Calculations with PBEsol in VASP 6.6.1 were made, one candidate at a time, to find which of 10 crystals of space group Pm-3m reached an effective hole mass of 1.20 mₑ, within 0.04 mₑ.

For each candidate, the band gap from earlier calculations is collected in the table below.

| candidate | band gap (eV) |
|---|---|
| Mg4SeO3 | 3.116 |
| Ca3AsI3 | 1.179 |
| Sr4SeO3 | 2.441 |
| SrCa3Te4 | 1.403 |
| Sr3CaSe4 | 1.987 |
| Li4HI3 | 3.321 |
| Ca4SeO3 | 2.593 |
| K4H3I | 2.949 |
| Sr3NCl3 | 1.103 |
| BaSr3S4 | 2.122 |

Previous results for crystals of space group Pm-3m indicated that the band gap and the effective hole mass mostly rose together, with a larger band gap usually meaning a larger effective hole mass. This informed the selection.

The search began with Sr3CaSe4, which gave 0.39 mₑ. As the result lay below the target, Ca4SeO3 was taken next for its larger band gap of 2.593 eV, and it gave 0.57 mₑ. To bring the value up, the search moved to a larger band gap: Mg4SeO3, with 3.116 eV, gave 0.62 mₑ. Since the result was too low, the next candidate was chosen with a larger band gap. This was Li4HI3 (3.321 eV), which gave 1.21 mₑ. This crystal therefore matched the target of 1.20 mₑ, and the search was complete after four runs.